## Search over biaxial strain in the (001) plane for a chosen volume per atom of YNi2B2C (I4/mmm)

For YNi2B2C (I4/mmm) I look for the biaxial strain in the (001) plane that brings the volume per atom to 10.20 Å³, give or take 0.02 Å³, using PBEsol in the unnamed code. The settings available to me are -3, -2, -1 and 0 %, and no others.

At -2 % the first run gives 10.33 Å³. The last result is too high, and stretching a crystal usually gives it more volume. I therefore chose -3 % as the next setting. Result: 10.20 Å³. That is within the tolerance, so I stop here after two runs.